**The maximum atomic spin moment of crystals of two elements: a search for a target value**

Among 11 crystals of two elements, which one has a maximum atomic spin moment of 0.6 μB, within 0.1 μB? To answer this, we calculate the maximum atomic spin moment with optB88-vdW in SIESTA 5.4.2, one candidate after another. The crystal structures had been relaxed beforehand with PBE. The table below gives the density of states near the Fermi level of each candidate, taken from earlier calculations.

```
candidate	DOS within 0.2 eV of the Fermi level (states/eV per atom)
FeNi3 (Cu3Au type)	0.75
Fe7Ni (Cmmm)	0.99
Fe3Pt (P2/m)	0.73
Fe7Pt (Cmmm)	0.90
NiRu (Cmmm)	1.83
Fe7Pd (Cmmm)	0.91
Fe7Co (Cmmm)	0.91
RuOs (Cmmm)	1.52
FeRu (Cmmm)	1.32
CoPd (R-3m)	1.16
FePd3 (Cu3Au type)	0.81
```

Earlier results for crystals of two elements show a pattern. Those with a higher density of states near the Fermi level mostly have a smaller maximum atomic spin moment. This guides the choice of candidates. The first candidate is NiRu. Its maximum atomic spin moment comes out as 0.0 μB. This is too low. The next candidate should have a lower density of states near the Fermi level. We take RuOs, with a density of states near the Fermi level of 1.52 states/eV per atom. It gives 0.6 μB. With this result the target is met. The search ends here.